The question here is at which strain along [010] under uniaxial stress the volume per atom of Hf3NbS8 (P2/m) reaches 21.60 Å³, within 0.03 Å³. I answered it with r2SCAN+D3(BJ) calculations in VASP 6.6.1. Results can be computed for -1.5, 0, +1.5 and +3 %, but not for any other setting.

At 0 %, the first run gives 21.39 Å³. So far the result is too low. Since stretching a crystal usually gives it more volume, the next setting should be +3 %. The run with +3 % gives 21.79 Å³. The last two runs define a straight line. This line reaches the target at roughly +1.6 %. The run at the nearest setting, +1.5 %, gives 21.60 Å³. This result is within the tolerance of the target. The search ends here.